We want to find the strain along [110] under uniaxial stress at which NiSi3P4 (I-42m) attains a volume per atom of 17.31 Å³, to within 0.02 Å³. This is done with a series of calculations using PET-OMAD-S in UPET. A run is possible at each of 0, +1.5, +3 and +4.5 %, and these are the only settings we can use.

We begin at 0 %, where the calculation yields 17.27 Å³. The result up to this point is too low. It is known that stretching a crystal usually gives it more volume, so the setting has to be shifted accordingly, and with +3 % the calculation gives 17.45 Å³.

The target lies between the results at 0 % and +3 %, so the next run is at +1.5 %, between the two. It gives 17.36 Å³. Between the neighbouring settings 0 % and +1.5 % the result passes the target of 17.31 Å³, but neither of them lands within the tolerance. The search therefore stops here, with 0 % as the closest setting at 17.27 Å³. Drawing a straight line between the two results, one would expect to hit the target at about +0.7 %.